**Screening the minimum direct gap of crystals that contain indium**

The search covers 13 crystals that contain indium, looking for a minimum direct gap of 0.476 eV with a tolerance of 0.100 eV. Each candidate is calculated separately with r2SCAN in VASP 6.6.1. Before these calculations, the geometries were relaxed with PBEsol.

Each candidate comes with a known mean atomic mass, listed here.

| candidate | structure | mean atomic mass (u) |
|---|---|---|
| LuIn2BiO6 | P-3m1 | 70.96 |
| Ga4InAsP4 | R3m | 59.25 |
| Ga2In4As5P | P3m1 | 83.69 |
| In4AsP3 | Cm | 78.39 |
| Sc2GaInN4 | P2/m | 41.31 |
| GaInN2 | Pmc2_1 | 53.14 |
| AlIn4As5 | R3m | 86.09 |
| ScAl2InN4 | R-3m | 33.72 |
| AlGaIn2N4 | P3m1 | 47.80 |
| Sc3InO6 | Pc | 34.57 |
| InAuO2 | P6_3/mmc | 85.95 |
| ScGaIn2N4 | R-3m | 50.04 |
| Sc6GaInN8 | C2/m | 35.40 |

Within crystals that contain indium, those with a higher mean atomic mass have mostly shown a smaller minimum direct gap in earlier results, and the selection follows this rule.

For Sc2GaInN4, the first candidate, the result is 2.315 eV.

Since the result exceeds the target, the next choice is LuIn2BiO6, whose mean atomic mass of 70.96 u is higher. It yields 2.334 eV.

The step to LuIn2BiO6 led away from the target, against the rule of thumb, so the mean atomic mass cannot be the whole story. The search carries on. The next candidate, AlIn4As5, has a higher mean atomic mass of 86.09 u, chosen because the last result was too high. Its result is 0.456 eV.

With this result the crystal sought is found, and no further candidates are examined.